Finding the biaxial strain in the (010) plane at which Al4W (Cm) has the desired strain normal to the plane

For Al4W (Cm), the biaxial strain in the (010) plane is sought at which the strain normal to the plane equals −0.56 % to within 0.05 %. The calculations use PBE in VASP. The available settings are limited to -1, -0.5, +0.5 and +1 %, and no runs can be made at other values.

The search begins at +0.5 %, with a result of −0.27 %. It is known that a crystal that is stretched in a plane usually gets thinner across it. With the current value too high, this points to +1 % as the next setting, which gives −0.53 %. The result lies within the tolerance of the target value, so the search is complete after two runs.